**Selection of a crystal with a target elastic constant C33 from crystals of space group R3c**

From a set of 10 crystals of space group R3c, a crystal with an elastic constant C33 of 226 GPa, allowing a deviation of 9 GPa, is to be found. Each candidate is calculated individually in SevenNet 0.13.0 at the SevenNet-0 level. The following table lists the formation energy of every candidate, as known from earlier calculations.

```json
[
  {"candidate": "ScInO3", "formation energy (eV/atom)": -2.5556},
  {"candidate": "GaInSe3", "formation energy (eV/atom)": -0.4137},
  {"candidate": "ZnSiO3", "formation energy (eV/atom)": -2.0282},
  {"candidate": "ScAlO3", "formation energy (eV/atom)": -3.2780},
  {"candidate": "HfZnO3", "formation energy (eV/atom)": -2.6721},
  {"candidate": "GaInO3", "formation energy (eV/atom)": -1.6977},
  {"candidate": "LiTaO3", "formation energy (eV/atom)": -2.7481},
  {"candidate": "GaInS3", "formation energy (eV/atom)": -0.4836},
  {"candidate": "ZnSnO3", "formation energy (eV/atom)": -1.5602},
  {"candidate": "GdGaO3", "formation energy (eV/atom)": -2.6700}
]
```

Candidates are selected using a trend found in earlier results for crystals of space group R3c: those with a higher formation energy mostly have a lower elastic constant C33.

1. For GdGaO3, the first candidate, the calculated elastic constant C33 is 139 GPa.
2. A lower formation energy is sought in the next candidate because the last result lies below the target. This leads to ScAlO3, with -3.2780 eV/atom, which gives 248 GPa.
3. The last result exceeds the target. A candidate with a higher formation energy is therefore calculated: LiTaO3 (-2.7481 eV/atom), which yields 230 GPa.

The target is thereby met within the tolerance, and this crystal is taken as the one looked for.